## The biaxial strain in the (0001) plane that gives ScIn3O6 (R3) a chosen minimum direct gap

At what biaxial strain in the (0001) plane does ScIn3O6 (R3) have a minimum direct gap of 4.329 eV, within 0.010 eV? PBE0 runs in VASP are used to find out. The crystal structures were relaxed beforehand with PBE. The available settings are -0.8, 0, +0.8 and +1.6 %, and nothing in between can be run.

Run one: +0.8 %, giving 4.253 eV. The value falls short of the target. To find the direction, a second run is made at -0.8 %. Result: 4.389 eV. A straight line through the last two runs reaches the target near -0.09 %. The nearest available setting is 0 %, which gives 4.326 eV. This lies within the tolerance. Done in three runs.